# Finding the share of Cu replaced by Au that gives Mn3Cu3Sn2 (Amm2) the wanted net spin moment per atom

We look for the share of Cu replaced by Au at which Mn3Cu3Sn2 (Amm2) has a net spin moment per atom of 1.375 μB, within 0.030 μB, and run PBE calculations in VASP 6.6.1 to find it. Only 0, 33.3, 66.7 and 100 % are available as settings for the runs.

Our first run uses 100 % and returns 1.439 μB. Our first run sits at an extreme setting, and its value comes out too high. Only settings on one side remain, so we try 66.7 % next, which gives 1.277 μB. Between 66.7 % and 100 % there is no further setting to try, and neither result falls within the tolerance of the target. The best we have is 100 %, which gives 1.439 μB. Interpolating linearly, 1.375 μB would lie at about 87 %.